How the biaxial strain in the (0001) plane can be chosen to give YFe3 (R-3m) a required mean nearest-neighbour distance

We wish to determine the biaxial strain in the (0001) plane that brings the mean nearest-neighbour distance of YFe3 (R-3m) to 2.572 Å, to within 0.001 Å. The calculations are made in VASP with PBE. Only the settings -2.4, -1.6, -0.8 and 0 % are available for the calculations.

To begin with, we try 0 %, and the result is 2.577 Å. Our result is too high, and we use what is known to decide the next step. As stretching a crystal usually moves its atoms apart, the appropriate setting is -0.8 %. With it we obtain 2.572 Å. This is within the tolerance of the target, so the search ends here after two runs.